Which of 10 crystals of space group R3m has a minimum direct gap of 2.61 eV, within 0.09 eV? We calculate the minimum direct gap for one candidate at a time, with LAK in VASP 6.6.1. Before these calculations, all structures had been relaxed with r2SCAN. The mean atomic mass is available for all candidates:

```
candidate   mean atomic mass (u)
Mg5Te4S                     66.4
TiSi4C5                     22.0
KLiTa2O6                    50.4
KLiNb2O6                    32.8
Al3B4N7                     15.9
GaIn3As4                    89.2
AlGaIn2As4                  78.3
ScB4N5                      15.8
AlGaIn2Sb4                 101.7
AlGaIn2P4                   56.3
```

Earlier results show that for crystals of space group R3m the mean atomic mass and the minimum direct gap mostly move in opposite directions: a higher mean atomic mass, a smaller minimum direct gap. The choice follows this rule.

Run 1, AlGaIn2P4: 1.70 eV. Too low. We move to a lower mean atomic mass and take KLiNb2O6 (32.8 u), which gives 2.36 eV. A straight line through the last two results puts the target at a mean atomic mass of about 23.9 u. Of the remaining candidates, TiSi4C5 comes nearest (22.0 u) and gives 1.60 eV. The result for TiSi4C5 runs against the rule of thumb, showing that mean atomic mass is not the only factor. We continue. Since the value is too low, we pick ScB4N5, whose mean atomic mass is lower at 15.8 u. The result is 2.62 eV. That matches the target of 2.61 eV, so this crystal is the one sought. The search ends after four runs.